Finding the share of P replaced by N that gives GaP (R-3m) the density we want

Our goal here is a density of 4.42 g/cm³ for GaP (R-3m), within 0.09 g/cm³. We vary the share of P replaced by N and calculate each setting with PBEsol in Quantum ESPRESSO 7.5. Here the calculations cover 0, 16.7, 66.7, 83.3 and 100 % and no other settings.

We begin with 0 %, which gives 4.14 g/cm³. Starting at an end of the range, we get a value that is too low. That leaves one direction to search in. 16.7 % comes next and gives 4.39 g/cm³. We are within the tolerance now, so we can stop. In total it takes two runs.